### Which biaxial strain in the (0001) plane gives VInB2O6 (R-3) the mean nearest-neighbour distance we want?

The task is to find the biaxial strain in the (0001) plane at which VInB2O6 (R-3) has a mean nearest-neighbour distance of 1.547 Å, within 0.001 Å. I use PBE in VASP for the calculations. Keep in mind that the calculations cover just -2.4, -1.2, 0, +1.2 and +2.4 %. Values in between were not computed.

My first run, at 0 %, gives 1.535 Å. With the value too low, I look at what we know: stretching a crystal usually moves its atoms apart. This points me to +1.2 %, and that run gives 1.541 Å. By a straight line through the two most recent points, the target lies at about +2.4 %. At +2.4 %, the closest setting I can use, I get 1.547 Å. That is within the tolerance, which ends the search.